Our task is to find the biaxial strain in the (0001) plane that brings the maximum atomic spin moment of VMoSe2S2 (P-6m2) to 0.85 μB, within 0.01 μB. Each trial is a calculation with PBE+D3(BJ), run in GPAW. The available settings are limited to 0, +0.8, +1.6 and +2.4 %. Other settings cannot be computed.

The first run, at 0 %, gives 0.76 μB. The opening run, at one extreme of the settings, fell short of the target. Because of this, only settings on one side are left. We try +1.6 % next and obtain 0.83 μB. From the last two points, a straight line predicts the target at roughly +2.06 %. At +2.4 %, the nearest available setting, we get 0.85 μB. That value is near enough to the target, so we stop after three runs.